The aim is to identify, among 8 crystals that contain gold, one whose elastic constant C11 equals 167.01 GPa within 5.00 GPa. Each candidate is calculated separately in the unnamed code using PBEsol.

Earlier calculations provide the volume per atom for every candidate, as given in the following table.

| candidate | structure | volume per atom (Å³) |
|---|---|---|
| Ta8Au | I4/mmm | 17.5 |
| Al2CoAu | Heusler | 13.6 |
| CuAu7 | Fm-3m | 16.4 |
| InNi2Au | P4/mmm | 14.1 |
| InAu4Sn2Sb | I4/mmm | 22.5 |
| V8Au | I4/mmm | 13.4 |
| InAg2Au | P-3m1 | 18.2 |
| Nb8Au | I4/mmm | 17.5 |

Earlier results for crystals that contain gold show that those with a larger volume per atom mostly have a lower elastic constant C11. This trend guides the choice of the next candidate. For the first candidate, CuAu7, the calculation yields 192.56 GPa. Too high, so Ta8Au is tried next, with a larger volume per atom of 17.5 Å³. Its result is 290.60 GPa. With Ta8Au, the value departs from the target rather than approaching it, so the volume per atom cannot be the sole guide. The search is continued. With the value too high, InAu4Sn2Sb is chosen next for its larger volume per atom of 22.5 Å³. The calculation returns 167.55 GPa. This is close enough to the target of 167.01 GPa, and the search concludes with this crystal after three runs.